Target: a strain normal to the plane of 0.7 % for NaF (rock salt), within 0.1 %, reached by adjusting the biaxial strain in the (001) plane. Each run is a PBEsol calculation in SIESTA. Runs can be performed at the following settings only: -1.6, -0.8, +0.8 and +1.6 %.

First, +0.8 % is tried, giving −0.3 %. So far the result is too low. It is known that a crystal that is stretched in a plane usually gets thinner across it. The next setting was therefore −1.6 %, which gave 0.6 %. The target is reached within the tolerance, and the search is stopped.